Control of the biaxial strain in the (111) plane to set the in-plane stress of Li3Sb (Fm-3m)

We determine the biaxial strain in the (111) plane at which the in-plane stress of Li3Sb (Fm-3m) reaches 2.1 GPa within 0.2 GPa, using PBEsol calculations in SIESTA. Calculations are available only at the following settings: -2.4, -1.2, +1.2 and +2.4 %.

The first setting, −1.2 %, yields −1.3 GPa.

The result so far is too low. Given that more stretching needs more tensile stress, +2.4 % is chosen next and yields 2.2 GPa. This agrees with the target within the tolerance. The search ends after two runs.